The task is to find a crystal with a density of states near the Fermi level of 0.56 states/eV per atom among 9 crystals of space group Amm2 that contain silicon. A result within 0.02 states/eV per atom counts. We run LDA in FLEUR, one candidate at a time. Keep in mind where the structures come from. They were relaxed earlier with PBEsol. Below is the known mean atomic mass of each candidate.

```
candidate  mean atomic mass (u)
NbWSi3Ge                     72
TiNiSi4                      36
NiPtSi                       94
ZrMoSi3Ge                    57
TiPdSi4                      44
Ti5NiSi2B                    41
WMoSi3Ge                     73
TiPtSi4                      59
NiIrSi                       93
```

Among crystals of space group Amm2 that contain silicon, a higher mean atomic mass mostly goes with a lower density of states near the Fermi level. This guides our choice.

First up: WMoSi3Ge. We get a density of states near the Fermi level of 0.11 states/eV per atom. With the result below the target, the search moved to TiNiSi4, whose mean atomic mass is lower at 36 u, and obtained 0.56 states/eV per atom. This crystal is the one we were looking for.